We searched for the thickness of a film with (10-10) faces that gave InAs (wurtzite) a band gap of 0.499 eV, within 0.050 eV. The calculations used PBE in Quantum ESPRESSO. The answer had to come from runs at 3.8, 7.5, 11.3 and 15.1 Å. Those were the only settings allowed.

We started at 15.1 Å. The result was 0.339 eV.

The first run had used the setting at one end of the range. Its result was too low. Only settings on one side were left. The next was 7.5 Å. It gave 0.783 eV.

The target lay between the results at 7.5 Å and 15.1 Å. So we tried 11.3 Å, between them. It gave 0.522 eV.

This was within the tolerance. The search stopped.